## Finding a wanted Fermi velocity among crystals of space group P2/m that contain copper

The search covers 10 crystals of space group P2/m that contain copper, with the goal of a Fermi velocity of 2.4 ×10⁵ m/s to within 0.2 ×10⁵ m/s. Candidates are calculated one by one with PBEsol as implemented in Quantum ESPRESSO 7.5. From earlier calculations, the mean nearest-neighbour distance is known for every candidate. The values are shown below.

\begin{tabular}{lr}
\hline
candidate & mean nearest-neighbour distance (Å) \\
\hline
Al2CuAg & 2.66 \\
AlCu2Ag & 2.63 \\
Al2CuRh & 2.57 \\
AlCu2Pt & 2.57 \\
CoNi2Cu & 2.44 \\
Al2CuPt & 2.60 \\
CoCuAg2 & 2.66 \\
Al2CoCu & 2.51 \\
Al2CuAu & 2.61 \\
Al2NiCu & 2.52 \\
\hline
\end{tabular}

In earlier results for crystals of space group P2/m that contain copper, those with a larger mean nearest-neighbour distance mostly had a higher Fermi velocity. The search relies on this trend when choosing candidates.

Starting with Al2CuAg, the search obtains a Fermi velocity of 8.7 ×10⁵ m/s.

Because the last result is too high, the search moves to a crystal with a smaller mean nearest-neighbour distance, namely Al2CoCu (2.51 Å). The result is 4.2 ×10⁵ m/s.

The last two results, joined by a straight line, indicate a mean nearest-neighbour distance of about 2.45 Å. The next candidate is therefore CoNi2Cu, whose mean nearest-neighbour distance of 2.44 Å is closest, and the calculation gives 2.4 ×10⁵ m/s.

Since this result is within the tolerance of the target value, the search among the candidates is complete.